For Ga5P4N (Imm2) we ask which share of Ga replaced by Al gives a density of 2.5 g/cm³ within 0.1 g/cm³. The answer comes from a series of PBEsol calculations carried out in Quantum ESPRESSO. We can only run the calculation at the following settings: 0, 20, 60, 80 and 100 %.

At 60 %, the starting point, the result is 3.3 g/cm³. We are above the target and need a second point to find the direction. At 0 % the result is 4.5 g/cm³. From the last two runs, a straight line suggests 100 %. We take the nearest available setting, 100 %, and obtain 2.5 g/cm³. Since this lies within the tolerance, we stop here.